Which of the sheets that contain bismuth has the wanted ionisation energy

This search runs through 9 sheets that contain bismuth, one calculation at a time, until one has an ionisation energy of 5.69 eV, within 0.03 eV. All calculations use LDA in CP2K.

For each of the candidates, the mean nearest-neighbour distance is known from previous calculations:

| candidate | form | mean nearest-neighbour distance (Å) |
|---|---|---|
| Bi2Se3 | turned 180°, Se over Bi | 2.88 |
| Bi2Te3 | parallel, Te over a deeper Te | 3.08 |
| Bi4Te3S3 | single layer | 2.89 |
| GeBi2Te4 | 2 layers | 3.00 |
| PbBi2Te4 | single layer | 3.08 |
| Bi2PICl2 | 2 layers | 2.73 |
| BiSbBr2O2 | single layer | 2.53 |
| InBiSe3 | 2 layers | 2.75 |
| SnBiSbTe4 | 2 layers | 3.05 |

Earlier results for sheets that contain bismuth show that those with a larger mean nearest-neighbour distance mostly have a lower ionisation energy. This trend guides the choice among the candidates.

First in line is SnBiSbTe4, with a result of 4.94 eV. Too low, so we move to a smaller mean nearest-neighbour distance. The choice is Bi2Se3, whose mean nearest-neighbour distance is 2.88 Å, and its result is 5.70 eV. The calculation for Bi2Se3 gives 5.70 eV, close enough to 5.69 eV, and the search ends after two runs.